The strain along [0001] under uniaxial stress is varied until the calculated density of Ga2BiP (R3m) comes within 0.01 g/cm³ of 5.90 g/cm³. All runs use PBE in VASP 6.6.1. The setting can take only the values -3, -2, -1 and 0 %, and no others are available for calculation.

The search begins at 0 %, where the result is 5.87 g/cm³. At this stage the result was too low. It is known that stretching a crystal usually lowers its density. Accordingly, the search moved to -2 %, where the calculated value was 5.93 g/cm³. A straight line through the last two runs reaches the target at about -1.0 %. The nearest available setting, -1 %, gives 5.90 g/cm³. This satisfies the tolerance. In total the search comprised three runs.